## Finding a crystal with a wanted minimum direct gap among crystals that contain bismuth

Using PBEsol in the unnamed code, we will calculate the minimum direct gap of 12 crystals that contain bismuth one by one until we find one at 1.0 eV, allowing a deviation of 0.1 eV. Here is the formation energy of every candidate, taken from earlier calculations:

```
candidate             formation energy (eV/atom)
TaBiO4 (P-4m2)                             −2.04
AlBiS3 (R3c)                               −0.70
Ca4Bi2O (I4/mmm)                           −1.57
RbKBi2F8 (P2/m)                            −2.58
LaAl2BiO6 (I-42m)                          −2.77
Bi2SeO2 (I4/mmm)                           −1.03
LiTiSnBiO6 (R3)                            −2.05
Li3BiSe3 (R3c)                             −0.88
NbBiO4 (P-1)                               −2.18
NaBiO3 (C2/m)                              −1.17
LaAl2BiO6 (P4_2/mcm)                       −2.77
Bi4SeS5 (P2_1/m)                           −0.40
```

For crystals that contain bismuth, earlier results show a common pattern: when the formation energy is higher, the minimum direct gap is mostly smaller. Let's use that to pick candidates. Starting with TaBiO4, the calculation yields 1.3 eV. Because the result is too high, we choose Ca4Bi2O, whose formation energy of −1.57 eV/atom is higher. Its result is 1.0 eV. That value is close enough to the target of 1.0 eV, and this crystal is the one the search was after. It took two runs.